For LaLuSO2 (P3m1), the biaxial strain in the (0001) plane giving a mean nearest-neighbour distance of 2.251 Å (within 0.001 Å) is determined by a series of PBE runs in SIESTA. Calculations are available for -1.5, -0.75, 0, +0.75 and +1.5 % only.

The first calculation, at +1.5 %, results in 2.263 Å. The result is too high, and stretching a crystal usually moves its atoms apart. The next setting is therefore 0 %, for which 2.255 Å is obtained.

The target is estimated at about -0.75 % by a straight line through the last two points. A run at -0.75 %, the nearest available setting, gives 2.251 Å. The target is thus met within the tolerance after three runs.

The runs are summarised in the following table, in the order in which they were carried out.

\begin{tabular}{lr}
\hline
strain (\%) & mean nearest-neighbour distance (Å) \\
\hline
1.5 & 2.263 \\
0 & 2.255 \\
-0.75 & 2.251 \\
\hline
\end{tabular}